# Formation energy across crystals of space group C2: locating a wanted value

Which of 10 crystals of space group C2 has a formation energy of -1.997 eV/atom, within 0.080 eV/atom? We answer this by calculating the formation energy with PBEsol in VASP 6.6.1, one candidate after the other.

The table below lists the mean nearest-neighbour distance of every candidate, as known from earlier calculations.

| candidate | mean nearest-neighbour distance (Å) |
|---|---|
| SiCO4 | 1.407 |
| ScInCu2W4O16 | 1.897 |
| Zn2Al3InSe8 | 2.428 |
| LaYSi2O7 | 1.758 |
| Ta2Pb3O8 | 1.993 |
| HfTiSi3Ge | 2.597 |
| Zr2HfTiS4O4 | 2.094 |
| CuAg5As2S8 | 2.309 |
| Cd2Sn2Bi3Sb | 2.832 |
| Al2Au2SeS3 | 2.312 |

To choose the next candidate, the workflow relies on earlier results for crystals of space group C2: in these, a larger mean nearest-neighbour distance mostly comes with a higher formation energy. We start with CuAg5As2S8, which gives -0.104 eV/atom. The result is above the target. We move to a crystal with a smaller mean nearest-neighbour distance, LaYSi2O7 at 1.758 Å, and obtain -3.308 eV/atom. Drawing a straight line through the last two results, we expect the target near a mean nearest-neighbour distance of 1.983 Å. The closest remaining candidate is Ta2Pb3O8 at 1.993 Å, which gives -2.060 eV/atom. Its result is within the tolerance, so the search stops here with this crystal as the answer.